We look for a crystal among 14 crystals of three elements whose volume per atom is 28.825 Å³, within 0.700 Å³. The volume per atom is calculated with PBE, using VASP 6.6.1, for one candidate after the other. Before the search begins, the mean atomic mass is known for every candidate. The table lists these values.

```
candidate,structure,mean atomic mass (u)
Zn5HgS6,P3m1,60.0
Al5Co2Rh3,C2/m,56.2
La2In11Ni15,Cm,86.5
Sc4GaN5,R3m,32.0
InCu2Sb,Pmn2_1,90.9
TaMnP,P4/nmm,89.0
Tb2CoS4,spinel,72.1
LuSbO4,P2_12_12,60.1
CsYAg8,C2/m,108.5
TiSi4C5,I-4m2,22.0
SrSnP,P-6m2,79.1
CaCdSn2,P4/mmm,97.5
Sc5In4Ni2,Pbam,72.9
MnCo2Ge,Heusler,61.4
```

We can narrow the search with a trend seen in earlier results for crystals of three elements: those with a higher mean atomic mass mostly also have a larger volume per atom.

We begin with InCu2Sb. Its volume per atom comes out as 18.982 Å³.

Too low. The next choice is CsYAg8, with a higher mean atomic mass of 108.5 u, and it yields 28.166 Å³.

That is close enough to 28.825 Å³, and the search among the crystals is complete.